Which of 11 crystals that contain titanium has a bulk modulus of 146.12 GPa, within 5.00 GPa? The bulk modulus is calculated with AM05 in VASP 6.6.1, one candidate at a time.

The table below shows each candidate's volume per atom, as found in earlier calculations.

| candidate | structure | volume per atom (Å³) |
|---|---|---|
| BaTiO3 | cubic perovskite | 12.7 |
| TiOs | CsCl type | 14.3 |
| Ba2TiSnO6 | Fm-3m | 13.3 |
| TiPN3 | Amm2 | 12.7 |
| Ti4C3N | Pm-3m | 9.7 |
| TiN | rock salt | 9.3 |
| TiC | rock salt | 9.9 |
| TiPdGe | half-Heusler | 16.9 |
| TiRu | CsCl type | 14.1 |
| TiP | rock salt | 14.9 |
| TiAs | rock salt | 16.8 |

The choice is guided by a trend seen earlier for crystals that contain titanium: those with a larger volume per atom tend to have a lower bulk modulus. The search opens with Ti4C3N, and the result is 276.41 GPa. Above target. Next is TiP, chosen for its larger volume per atom (14.9 Å³), and it gives 148.54 GPa. That is a match, which ends the search after two runs.